Search among crystals of space group P4/mmm for a given Debye temperature

Which of the 9 crystals of space group P4/mmm has a Debye temperature of 473 K, within 9 K, is found by calculating candidates in turn with MACE-MPA-0 in MACE.

Previous calculations provide the mean nearest-neighbour distance of all candidates. They are collected in the following table.

| candidate | mean nearest-neighbour distance (Å) |
|---|---|
| Ti2CuRu | 2.6556 |
| Ba4CaSn5O15 | 2.2431 |
| DyYN2 | 2.4550 |
| La2NiSiO6 | 2.0011 |
| TaP4 | 2.2867 |
| KVO2 | 2.2653 |
| Co2NiCu | 2.4828 |
| InPt2Ir | 2.8384 |
| ZrHfPb2O6 | 2.2546 |

In earlier results for crystals of space group P4/mmm, the mean nearest-neighbour distance and the Debye temperature mostly move in opposite directions: a larger mean nearest-neighbour distance, a lower Debye temperature. This trend guides the search among the candidates.

The search begins with DyYN2, which gives 524 K.

Too high. Next is a crystal with a larger mean nearest-neighbour distance, namely Ti2CuRu (2.6556 Å), which gives 373 K.

From the last two results, a straight line places the target near a mean nearest-neighbour distance of 2.5228 Å. Nearest among those left: Co2NiCu (2.4828 Å). Result: 477 K.

The tolerance is met, and the search ends with this crystal.